The aim is to find the biaxial strain in the (111) plane that brings the minimum direct gap of BP (zinc blende) to 3.78 eV, within 0.05 eV. We answer this with G0W0@PBE in VASP. Before computing these values, we optimize the structures with PBEsol. The available settings are limited to -4.5, -3, -1.5 and 0 %.

Our starting point is -1.5 %, with a result of 4.08 eV. The value exceeds the target. To find the direction, we run a second calculation at -4.5 %, which gives 3.40 eV.

From a straight line through the two most recent runs, the target lies at roughly -2.8 %. At -3 %, the closest available setting, we find 3.77 eV. The result meets the target of 3.78 eV within the tolerance, so the search stops after three runs.

The table that follows gives each run described above, in chronological order.

```
strain (%),minimum direct gap (eV)
-1.5,4.08
-4.5,3.40
-3,3.77
```